This section finds the pressure that gives In2B3N5 (Fmm2) a lattice parameter c of 5.131 Å. The tolerance is 0.001 Å. rev-vdW-DF2 calculations in VASP 6.6.1 are used. The available settings are 0, 0.5, 1 and 1.5 GPa. No other settings can be run.

The first run, at 0 GPa, gives 5.138 Å. The last result is too high, and pressure usually shortens the lattice parameters. The next setting is 0.5 GPa. It yields 5.135 Å. Drawing a straight line through the last two results gives about 1.17 GPa. At 1 GPa, the nearest setting, the result is 5.131 Å. That is close enough to 5.131 Å. No further runs are needed.

Table of all runs, in the order carried out:

```
pressure (GPa)  c (Å)
0               5.138
0.5             5.135
1               5.131
```